Among 12 crystals of two elements, a crystal with a density of 1.7 g/cm³ is sought, with a tolerance of 0.2 g/cm³. Each candidate is calculated in turn, using rev-vdW-DF2 in VASP. Each candidate's mean atomic mass is already available. The values are given below.

| candidate | structure | mean atomic mass (u) |
|---|---|---|
| GaP | Fmm2 | 50.3 |
| SO2 | Aea2 | 21.4 |
| BS | wurtzite | 21.4 |
| CoBr2 | C2/m | 72.9 |
| HS | P4_12_12 | 16.5 |
| WS2 | R3m | 82.7 |
| Sb2Se5 | C2/m | 91.2 |
| GeTe | Pnma | 100.1 |
| Ta2Te | P4/nmm | 163.2 |
| Si6O | P-31m | 26.4 |
| ZnS | zinc blende | 48.7 |
| FeO4 | C2/c | 24.0 |

Among crystals of two elements, a higher mean atomic mass mostly goes with a higher density, as earlier results show. The search uses this to choose the next candidate. The first calculation is for Si6O. It yields a density of 3.1 g/cm³. Since the result is too high, HS is chosen next for its lower mean atomic mass of 16.5 u. It yields 1.8 g/cm³. The target was 1.7 g/cm³, and this result lies within the tolerance. This crystal is therefore the one that was sought.